Strain along [010] under uniaxial stress required for a given mean nearest-neighbour distance of ZrHfTi2Si4Ge4 (C222)

At which strain along [010] under uniaxial stress does the mean nearest-neighbour distance of ZrHfTi2Si4Ge4 (C222) come to 2.670 Å, within 0.002 Å? Calculations with CHGNet 0.3.0, performed in the chgnet package, are used to answer this. Only the following settings can be evaluated: -1.5, -0.75, 0, +0.75 and +1.5 %.

A first calculation at -1.5 % yields 2.623 Å.
The value so far is too low. Since stretching a crystal usually moves its atoms apart, the next run uses 0 %, which gives 2.647 Å.
Using a linear estimate from the last two runs, the target lies at about +1.44 %. The nearest available setting, +1.5 %, gives 2.669 Å.
The target of 2.670 Å is met at +1.5 %, with 2.669 Å, after three runs.